In this example we have 15 crystals of space group P4/mmm that contain iron and want to find one whose volume per atom is 14.746 Å³, within 0.200 Å³. The volume per atom is calculated for one candidate at a time, using MACE-MPA-0 in MACE 0.3.16. The table below gives the mean atomic mass of each candidate, a value we already know before the search begins.

```
candidate,mean atomic mass (u)
Fe2PtRu,102
Fe2NiCu,58
Ga2Fe,65
Fe2NiCuPt4,127
MnFe2Pd9,94
Fe2Co2NiPt,81
VFe3N,46
AlGaFe2Co4,56
FePt6Si,157
MnFeNi5Pt,75
MnFe2CoNi8,58
Ca2TaFeO6,41
Al2Fe6C,45
Mn2ZnFeC,49
FeAuPt2,161
```

Earlier work on crystals of space group P4/mmm that contain iron shows a trend that helps here, since a higher mean atomic mass tends to come with a larger volume per atom. Following this trend, we can pick the next candidate more sensibly.

The first candidate is MnFeNi5Pt, and the calculation gives a volume per atom of 12.008 Å³. This is too low, so we next try a crystal with a higher mean atomic mass: FePt6Si, whose mean atomic mass is 157 u. It gives 14.923 Å³. With this result we have found the crystal we were after, and no further calculations are needed. In total, the search for 14.746 Å³ took two runs.